## Screening crystals that contain platinum for a given volume per atom

Here 16 crystals that contain platinum are screened for a volume per atom of 20.67 Å³, within 0.30 Å³. The volume per atom of each candidate is computed separately with PBEsol in GPAW 26.7.0. For all candidates, the mean atomic mass is known in advance. It is listed in the following table.

```
candidate	mean atomic mass (u)
Pt3Se4S2 (C2/m)	107.2
PdPtSi2 (Pmn2_1)	89.4
Ti3CoPt2Si2Ge (Amm2)	80.2
Zn3Al2Pt3 (R3m)	104.4
NiPtTe2 (R3m)	127.2
La2Ag3Pt3 (Amm2)	148.3
Al2Ni2Cu3Pt3 (Pm)	94.7
CuAgPtSn (F-43m)	121.3
Ti4PdPt3Sn4 (P-43m)	113.2
NbPt2 (Immm)	161.0
CoNiPt2 (P3m1)	126.9
Zn3PtTeSe3 (P4/mmm)	94.5
Mn2PdPt (Pmmm)	102.8
Li2Pt (P6/mmm)	69.7
Al4Ni3Pt (P4/mmm)	59.9
Al4Co2NiPt (P4/mmm)	59.9
```

Within crystals that contain platinum, earlier results show a trend. Those whose mean atomic mass is higher mostly have a volume per atom that is larger. This trend guides which candidate is taken next.

The first calculation is for Al4Co2NiPt. It yields a volume per atom of 12.21 Å³.

Since the result is too low, La2Ag3Pt3 is chosen next for its higher mean atomic mass of 148.3 u. It yields 20.53 Å³.

This crystal is therefore the one that was sought.